At which pressure does the lattice parameter b of ZrTiSi2 (Pmm2) reach 7.5410 Å, within 0.0020 Å? Calculations with PET-MAD-S 1.6 in UPET can answer this. Runs were possible at a fixed set of settings only. These were 0, 3, 6 and 9 GPa.

At 3 GPa, the calculation gives 7.5250 Å.

The search tries 0 GPa next and gets 7.5418 Å. The reason for this choice is simple. The value was too low, and pressure usually shortens the lattice parameters.

The value is within the tolerance. No further runs are needed.

Between the runs, interpolation places the exact target of 7.5410 Å at around 0.14 GPa.